Which of 12 crystals of space group Amm2 that contain phosphorus has a Young's modulus of 83 GPa, to within 4 GPa, is determined by calculating one candidate after another with PBEsol in VASP. The candidates are listed below together with their formation energy, taken from earlier calculations.

| candidate | formation energy (eV/atom) |
|---|---|
| Al4Sb3P | -0.170 |
| GaIn3P4 | -0.230 |
| VIn2PO8 | -2.105 |
| AlIn3As3P | -0.250 |
| Ga2In2Sb3P | -0.088 |
| Al2In2SbAs2P | -0.226 |
| B4AsP3 | -0.320 |
| Al2GaInAs3P | -0.334 |
| Al2B2AsP3 | -0.177 |
| Al4AsP3 | -0.535 |
| In4As3P | -0.191 |
| Al4As3P | -0.465 |

In earlier results for crystals of space group Amm2 that contain phosphorus, the formation energy and the Young's modulus mostly change in opposite directions. This relation, limited to crystals of space group Amm2 that contain phosphorus, served as a guide in the search.

The first candidate is GaIn3P4, for which a Young's modulus of 92 GPa is obtained.

A crystal with a higher formation energy is required because the result lies above the target. Al4Sb3P, with a formation energy of -0.170 eV/atom, is calculated next and gives 80 GPa.

As this value lies within the tolerance of the target, the search among the crystals was concluded with this candidate.